For ZnNi2Ge (Heusler), the goal is a lattice parameter a of 5.692 Å within 0.003 Å, and PBEsol calculations in the unnamed plane-wave code are used to find the pressure that achieves it. Runs were possible at 0, 1.5, 3 and 6 GPa and at no other settings, which limits the question to these points.

The search opens with a run at 1.5 GPa, which gives 5.707 Å. The value so far was too high. Because pressure usually shortens the lattice parameters, the next run used 6 GPa, which gave 5.664 Å. From the last two runs, a linear estimate puts the target at roughly 3.1 GPa. At 3 GPa, the closest setting available, the result is 5.692 Å. The result falls within the tolerance, which ends the search after three runs.